Using VASP with PBE+D3(BJ), we search for the strain along [0001] under uniaxial stress giving W2MoSe2S4 (P3m1) a uniaxial stress of 1.0 GPa, within 0.1 GPa. The available settings are -2, -1, +1 and +2 %, and runs are limited to these.

A first run at -1 % returns -0.6 GPa.

Next comes +2 %, chosen because more stretching needs more tensile stress and the value so far is too low. This run gives 1.0 GPa.

This lies within the tolerance of the target, so the search ends after two runs.